Our candidates are 12 crystals that contain silver. The goal is a band gap of 1.7 eV, within 0.1 eV. Each calculation uses HSE06@PBE in GPAW and covers one crystal. We did not relax the structures with the same method. That step was done with PBEsol.

The table below gives the known mean atomic mass of each candidate.

| candidate | mean atomic mass (u) |
|---|---|
| NaAgRe2O8 (I-4) | 53 |
| LiAgF4 (P2_1/c) | 32 |
| ZnAg2SnS4 (I-4) | 66 |
| NbAg3TeS3 (R3m) | 80 |
| CsKAgSbCl6 (F-43m) | 61 |
| Cs2AgAsCl6 (Fm-3m) | 66 |
| AgBiF4 (Cmmm) | 65 |
| AgNbO3 (R3c) | 50 |
| Ag3PS4 (Pmn2_1) | 60 |
| AlGaAg2Se2S2 (P-4) | 67 |
| Rb5AgTe3 (P-62m) | 102 |
| CdAg2SiSe4 (Ama2) | 84 |

Earlier results for crystals that contain silver link the two properties the opposite way: a higher mean atomic mass mostly comes with a smaller band gap. This holds for crystals that contain silver, and we use it to guide the choice. We start with LiAgF4. The result is 3.8 eV. Too high. The next candidate should have a higher mean atomic mass. We choose AlGaAg2Se2S2, whose mean atomic mass is 67 u, and get 2.2 eV. The linear estimate from the last two results is a mean atomic mass of about 78 u. NbAg3TeS3, at 80 u, is the nearest one left. Its result is 2.5 eV. For NbAg3TeS3, the value went the wrong way. The rule of thumb did not hold here. The mean atomic mass is only part of the story, so we continue. We are above the target. So we look for a higher mean atomic mass. Rb5AgTe3, at 102 u, gives 1.8 eV. That is close enough to 1.7 eV. This crystal is the one we wanted.